Calculations with PBEsol in VASP 6.6.1 are used to find, among 14 crystals of three elements, a crystal whose effective electron mass equals 0.15 mₑ to within 0.03 mₑ. Only one candidate is calculated at a time.

Earlier calculations provide the minimum direct gap of every candidate, as summarised in the table below.

| candidate | minimum direct gap (eV) |
|---|---|
| B2SeC (I-42d) | 0.6 |
| Cs4AsF (R-3m) | 0.5 |
| SnSeO4 (Pnma) | 2.7 |
| Ga2CdO4 (Cc) | 1.0 |
| AlIn2As3 (Cc) | 0.3 |
| RbSnAs (P6_3mc) | 0.5 |
| MgZnSe2 (Pmc2_1) | 1.8 |
| Zn2Al2O5 (P6_3/mmc) | 2.0 |
| Al2Si2O7 (Fd-3m) | 4.2 |
| CaSe3C (R-3c) | 1.1 |
| Al5B2P7 (Imm2) | 0.8 |
| SiCO4 (P2) | 6.5 |
| BaZrS3 (P3m1) | 1.5 |
| PbTiO3 (Amm2) | 2.3 |

The choice of the next candidate was guided by earlier results for crystals of three elements, according to which the effective electron mass mostly rises with the minimum direct gap. The search is started with SiCO4, which gives 0.57 mₑ. As the value exceeds the target, a candidate with a smaller minimum direct gap is chosen, namely Al2Si2O7 (4.2 eV), which yields 0.37 mₑ. The straight line through the latest two results reaches the target near a minimum direct gap of 1.7 eV. MgZnSe2, whose minimum direct gap of 1.8 eV is the closest of the remaining candidates, is calculated next and gives 0.14 mₑ. As this value lies within the tolerance of the target, the search among the crystals was concluded with this candidate.